Calculations (r2SCAN, the unnamed code) are used to find at which biaxial strain in the (11-20) plane the volume per atom of ScGaO3 (P6_3/mmc) equals 11.299 Å³, to within 0.030 Å³. Calculations can be carried out at -2.4, -1.2, 0, +1.2 and +2.4 % and at no other settings.

The first run is made at +1.2 %. Result: 11.136 Å³.

Because stretching a crystal usually gives it more volume, and the value obtained so far is too low, the search was moved to +2.4 %. This run gave 11.289 Å³. The value is within the tolerance, and the search was stopped here, after two runs.